A series of PBE calculations in CP2K was undertaken to establish the shear strain between [110] and [001] at which the band gap of Ca3PCl3 (Pm-3m) lies within 0.006 eV of 2.062 eV. It should be noted that results can be obtained only at 0, +1.2, +2.4 and +3.6 %.

The initial run was made at 0 % and produced 2.105 eV.

The first run used the setting at one end of the range, and its value came out too high. That leaves only the settings on one side, so +2.4 % is tried next. It gives 2.025 eV.

A straight line through the last two runs reaches the target at about +1.3 %. The nearest available setting is +1.2 %, which gave 2.066 eV.

This value agrees with the target of 2.062 eV within the tolerance, and the search ends here.